To find which of 9 films that contain phosphorus has an electron affinity of 4.9 eV within 0.1 eV, we run PBE+D3(BJ) calculations in GPAW, one candidate at a time. The crystal structures had been relaxed beforehand with PBEsol.

The table below summarizes what earlier calculations give for the band gap of each candidate.

| candidate | crystal structure | film | band gap (eV) |
|---|---|---|---|
| AlInP2(11-20) | R3m | 4.0 Å | 2.071 |
| Si15P2N18(0001) | – | 7 Å, P at the surface | 1.508 |
| AlGa4InAs2P4(010) | Cm | 17.8 Å | 0.823 |
| GaP(110) | zinc blende | 15.4 Å | 1.142 |
| Al4AsP3(010) | Cm | 7.8 Å | 1.295 |
| AlGa2P2N(11-20) | P3m1 | 5.5 Å | 0.597 |
| Al2InAsP2(100) | Imm2 | 6.0 Å | 0.493 |
| BP(10-10) | wurtzite | 5.5 Å | 0.914 |
| NaPF6(001) | Fm-3m | 7.8 Å | 7.177 |

The choice is guided by earlier results for films that contain phosphorus: those whose band gap is larger mostly have an electron affinity that is smaller.

Starting with Al4AsP3(010), the calculation gives 4.4 eV.

With the result below the target, we try Al2InAsP2(100), whose band gap of 0.493 eV is smaller. Its result is 4.9 eV.

This is the crystal we were looking for, so the search stops here.